### Searching crystals of space group Cmcm that contain sulfur for a wanted formation energy

Suppose we want a crystal with a formation energy of -1.0979 eV/atom, give or take 0.0800 eV/atom, among 11 crystals of space group Cmcm that contain sulfur. We calculate the formation energy of the candidates one by one with PBEsol, using VASP 6.6.1. We do not need to calculate the mean atomic mass, because it is already known for all candidates, and the table lists it.

```
candidate  mean atomic mass (u)
Sn2PbSeS2                 97.95
Li2SO4                    15.71
Fe4S3F5                   34.55
BaFe2S3                   57.53
WS3                       70.00
BaSO4                     38.90
KCuS2                     41.69
Mg3SeS2                   36.00
Ag2S                      82.60
Sn3Se2S                   91.02
Fe2PbS3                   69.18
```

A useful guide here comes from earlier results for crystals of space group Cmcm that contain sulfur. In these, a higher mean atomic mass is mostly found together with a higher formation energy, and we chose candidates accordingly.

The first candidate is Ag2S, and its formation energy comes out as -0.0375 eV/atom. The result is above the target. Following the rule of thumb, we turn to a lower mean atomic mass and try KCuS2 (41.69 u), which gives -0.5551 eV/atom. That is too high. The next candidate should have a lower mean atomic mass, so we choose Li2SO4, with 15.71 u, and obtain -1.9759 eV/atom. From a linear estimate based on the last two results, a mean atomic mass of about 31.76 u should reach the target. The best match left is Fe4S3F5, at 34.55 u, which gives -1.1456 eV/atom. With this result the crystal meets the requirement, and the search stops.